This search looks for the pressure that brings the lattice parameter c of ZrHf2N2 (R3m) to 23.1950 Å within 0.0300 Å. All runs use PET-OMat-S in UPET 0.3.1. We can run the calculations at 0, 2.5, 5 and 10 GPa, and at no other settings.

Starting at 0 GPa, the calculation gives 23.4648 Å. At present the value is too high. Physics tells us that pressure usually shortens the lattice parameters, so 5 GPa comes next. Its result is 23.2703 Å.

That step went the right way but not far enough, so the next run is at 10 GPa. It gives 23.1010 Å. Neither 5 GPa nor 10 GPa is close enough, although these neighbouring settings give results on either side of 23.1950 Å. Of the two, 5 GPa is closer, at 23.2703 Å. A linear estimate between them reaches the target at roughly 7.2 GPa.